### Identifying which of the films with (100) faces meets a set electron affinity

Calculations with PBEsol in GPAW were run on one candidate at a time to find which of 11 films with (100) faces had an electron affinity of 3.79 eV, within 0.09 eV. For each candidate, band gap was available from earlier calculations and is shown here.

```
candidate         crystal structure    film  band gap (eV)
Zn5Te4Se(100)                  Imm2   4.2 Å            2.4
ZnTl2GeSe4(100)               I-42m  11.9 Å            0.6
SrAgSF(100)                  P4/nmm   8.1 Å            0.9
BaSrTiO4(100)                  I4mm   7.9 Å            2.4
SnPb3Te2Se2(100)               C2/m  21.6 Å            0.2
In2CuPS2(100)                 I-4m2   4.0 Å            0.8
AlIn2Sb3(100)                 I-4m2   4.5 Å            1.1
Li3ICl2(100)                 I4/mmm  11.6 Å            3.2
NaLaCd4P4(100)                 P2/m   7.0 Å            1.0
LiGaS2(100)                  Pna2_1   6.5 Å            2.5
Te8S(100)                        C2  14.7 Å            0.5
```

In earlier results for films with (100) faces, a smaller electron affinity was mostly found where the band gap was larger. This trend guided the search.

The first candidate was LiGaS2(100), with an electron affinity of 3.52 eV. To bring the value up toward the target, Zn5Te4Se(100) was taken next for its smaller band gap of 2.4 eV. The result was 3.03 eV. Against the rule of thumb, the value for Zn5Te4Se(100) lay further from the target, so band gap was not all that counted. More candidates followed. Since the last result fell short of the target, AlIn2Sb3(100) was tried next, as its band gap of 1.1 eV was smaller. It gave 3.83 eV. With a result within the tolerance around the target of 3.79 eV, this crystal was taken as the match after three runs.